Search among crystals of space group P3m1 for a given mean nearest-neighbour distance

Question: which of the 14 crystals of space group P3m1 has a mean nearest-neighbour distance of 2.1455 Å, within 0.0300 Å? The mean nearest-neighbour distance is calculated with PET-OMat-S+D3(BJ) in UPET 0.3.1, one candidate at a time. Candidates and their known mean atomic mass:

\begin{tabular}{lr}
\hline
candidate & mean atomic mass (u) \\
\hline
MgZn2CdS4 & 49.46 \\
Zn3CdTe2SeS & 84.35 \\
AlBAs2 & 46.91 \\
Ga3InS4 & 56.53 \\
Bi5SbSe6 & 136.71 \\
Al3Ga5Te8 & 90.65 \\
Zn3Hg3Te5S & 122.33 \\
GaAlAs2 & 61.64 \\
YScO3 & 36.37 \\
Ga4TeSeS2 & 68.70 \\
GaIn2P3 & 65.38 \\
MgCd2Te3 & 105.32 \\
AlGa4In3Te8 & 104.45 \\
HgPbI4 & 152.56 \\
\hline
\end{tabular}

Earlier results for crystals of space group P3m1 show that those with a higher mean atomic mass mostly have a larger mean nearest-neighbour distance. This guides the choice among the candidates.

1. Starting with Ga4TeSeS2, the mean nearest-neighbour distance comes out as 2.4442 Å.
2. Above the target, so the choice moves to a lower mean atomic mass. AlBAs2 (46.91 u) gives 2.1979 Å.
3. Estimate (straight line, last two results): mean atomic mass of 42.27 u. Remaining candidate closest to it: YScO3, 36.37 u. Result: 2.1618 Å.

The target is 2.1455 Å, and this crystal meets it. Total: three runs.